### Search over pressure for a chosen volume per atom of YSc2InN4 (P4mm)

For YSc2InN4 (P4mm) I look for the pressure that brings the volume per atom to 12.654 Å³, give or take 0.030 Å³, using PBE in CP2K. The settings available to me are 0, 2.5, 5 and 7.5 GPa, and no others.

Run 1, at 0 GPa, gives 12.852 Å³. Pressure lowers the volume per atom. With the current value too high, that points me to 5 GPa, and the run there gives 12.492 Å³. Drawing a straight line through the last two results, I expect the target near 2.8 GPa. I run the closest setting, 2.5 GPa, and get 12.665 Å³. This is close enough to 12.654 Å³, and the search ends.